**Strain along [001] under uniaxial stress required for a given density of PbTiO3 (P4mm)**

The question is which strain along [001] under uniaxial stress gives PbTiO3 (P4mm) a density of 7.225 g/cm³, allowing 0.007 g/cm³. It is settled by PW91 calculations in Quantum ESPRESSO. Runs exist for -1.6, -0.8, 0, +0.8 and +1.6 % only.

The search begins at 0 %, with a result of 7.192 g/cm³.

So far the result is too low, and stretching a crystal usually lowers its density. The search therefore moves to −1.6 %, which gives 7.266 g/cm³.

The last two runs, joined by a straight line, point to roughly −0.71 %. −0.8 % is the closest setting available and yields 7.229 g/cm³.

That result meets the target of 7.225 g/cm³ within the tolerance, so no further runs are needed.

Listed in order of execution, the runs are as follows.

```
strain (%)	density (g/cm³)
0	7.192
-1.6	7.266
-0.8	7.229
```